To locate the pressure that brings the lattice parameter a of Hf3Ta2Te2Se8 (P3m1) to 3.676 Å (tolerance 0.002 Å), we carried out a series of r2SCAN+D3(BJ) calculations with VASP. Calculations are available only at the following settings: 0, 0.5, 1, 1.5 and 2 GPa.

The first setting, 2 GPa, gives a value of 3.637 Å. Because pressure usually shortens the lattice parameters, a value that is too low indicates on which side the target lies. The next run was therefore made at 1.5 GPa and yielded 3.646 Å. A linear estimate from the last two results places the target near -0.17 GPa. At the closest available setting, 0 GPa, we obtain 3.676 Å. With the target of 3.676 Å reproduced within the tolerance, the search is complete.